Target: a Debye temperature of 193.5 K for ZnSe (zinc blende), within 5.0 K. Setting: share of Zn replaced by Hg. Method: PET-OMAD-S in UPET. For this, the options are 0, 25, 50 and 75 %, with nothing outside that list.

Run one is at 25 % and comes out at 228.6 K.

Since the result is above the target and one run cannot show the way, the next run is at 50 %. It comes out at 196.3 K.

That falls within tolerance, which finishes the search in two runs.